Formation energy as a selection criterion for crystals that contain lead

Problem: from 16 crystals that contain lead, find a crystal with a formation energy of -2.717 eV/atom (tolerance 0.100 eV/atom). The formation energy is computed with r2SCAN in the unnamed plane-wave code for one candidate at a time. The mean nearest-neighbour distance of each candidate is known from earlier calculations and is listed below.

| candidate | structure | mean nearest-neighbour distance (Å) |
|---|---|---|
| Cs2RbPb3I9 | P-3m1 | 3.421 |
| PbSeS | P4/mbm | 2.529 |
| GePbAs2 | I-42d | 2.576 |
| SiGe2Pb | R3m | 2.484 |
| Ca2TiPbO6 | P4/mmm | 2.114 |
| ZrHfPb2O6 | Pmm2 | 2.134 |
| Cu2PbS2 | I4/mmm | 2.541 |
| Pb6Te3SeS2 | Pmmm | 3.089 |
| CaSn2PbO6 | P4/mmm | 2.182 |
| Sn4PbTe2S3 | R3m | 2.922 |
| SiGe2Pb | P-4m2 | 2.514 |
| SrPbO3 | cubic perovskite | 2.291 |
| ZrTiPb2O6 | R3m | 2.053 |
| Ga4Sn3Pb | I-42m | 2.831 |
| HfTi2Pb3O9 | P4/mmm | 2.133 |
| ZnPbP2 | I-42d | 2.439 |

Earlier results for crystals that contain lead show that those with a larger mean nearest-neighbour distance mostly have a higher formation energy. This guides the choice of candidates.

First, PbSeS is calculated, with a formation energy of -0.411 eV/atom.

A candidate with a smaller mean nearest-neighbour distance should bring the value down. The next one is ZrTiPb2O6, whose mean nearest-neighbour distance is 2.053 Å, and it gives -2.620 eV/atom.

This matches the target of -2.717 eV/atom within the tolerance. The crystal sought has been found.